Which of 8 crystals of space group R3m that contain sulfur has a band gap of 2.30 eV, within 0.08 eV? The band gap is calculated for one candidate at a time, with PBEsol in Quantum ESPRESSO.

Below, the mean atomic mass, already known for every candidate, is listed.

| candidate | mean atomic mass (u) |
|---|---|
| Mg4CdSe2S3 | 46.38 |
| Mg2Zn3S5 | 40.51 |
| Cu3AsSe3S | 66.82 |
| CdPb4Te4S | 148.37 |
| Cd4TeSeS2 | 90.04 |
| Be3Hg2SeS4 | 63.54 |
| CdHg3Te3S | 141.13 |
| ZnS | 48.72 |

Among crystals of space group R3m that contain sulfur, a higher mean atomic mass has mostly been found together with a smaller band gap in earlier results, and the selection was guided accordingly.

The first candidate is Be3Hg2SeS4, and its band gap comes out as 0.00 eV. With the result too low, Mg2Zn3S5 is taken next, as its mean atomic mass of 40.51 u is lower. It gives 2.28 eV. The target of 2.30 eV is matched within the tolerance by this crystal, and the search was closed after two runs.